# Choosing the pressure that gives CoNiRuSi6 (Imm2) a wanted mean nearest-neighbour distance

This search concerns CoNiRuSi6 (Imm2) and its mean nearest-neighbour distance. The target is 2.3448 Å, with a tolerance of 0.0020 Å. The setting to vary is the pressure, and the runs use MACE-MPA-0 in MACE 0.3.16. We can run calculations at the following settings only: 0, 3, 6 and 9 GPa.

The first run is at 6 GPa. It gives 2.3197 Å. The last value was too low. It is known that pressure usually brings the atoms closer together. We therefore try 3 GPa. With this setting the result is 2.3314 Å. A linear estimate from the last two runs puts the target near −0.4 GPa. The closest setting that can be used is 0 GPa. The run there gives 2.3445 Å. The target of 2.3448 Å is met at 0 GPa, with 2.3445 Å.